Our target is a volume per atom of 16.448 Å³, within 0.400 Å³, among 11 crystals that contain aluminium. The volume per atom is calculated one crystal at a time with PET-MAD-S 1.6 in UPET 0.3.1.

The mean atomic mass is already known for every candidate, as listed below.

\begin{tabular}{lrr}
\hline
candidate & structure & mean atomic mass (u) \\
\hline
Al2MoB2 & Imm2 & 34.3 \\
Sc3Al2BN6 & Amm2 & 23.6 \\
InAlSb2 & P3m1 & 96.3 \\
ZrAlNi & P-62m & 59.0 \\
Al2W2BC & Amm2 & 74.1 \\
Al4Pt3Ir & R3 & 110.7 \\
Al7InN8 & Cmmm & 26.0 \\
TiAl2N3 & Cmcm & 24.0 \\
TiAlRu2 & P4/mmm & 69.2 \\
AlCuPt2 & I-4m2 & 120.2 \\
Al3GaInP5 & Imm2 & 42.0 \\
\hline
\end{tabular}

Earlier results give a guide for crystals that contain aluminium: when the mean atomic mass is higher, the volume per atom is mostly larger as well.

The first candidate, InAlSb2, comes out at 32.161 Å³.

That is too high, so next we take a crystal with a lower mean atomic mass: TiAl2N3, whose mean atomic mass is 24.0 u. It gives 10.301 Å³.

Going by a straight line through the last two points, a mean atomic mass of about 44.3 u should hit the target. The nearest candidate left is Al3GaInP5 (42.0 u), giving 21.436 Å³.

Drawing a straight line through the two latest results, we expect the target near a mean atomic mass of 33.9 u. We take Al2MoB2 (34.3 u) and get 12.326 Å³.

Let's close this search. Our rule and the runs so far tell us the right crystal should sit between 34.3 u and 42.0 u in mean atomic mass. There is no remaining candidate in that interval. Of everything we computed, Al2MoB2 came closest, with 12.326 Å³.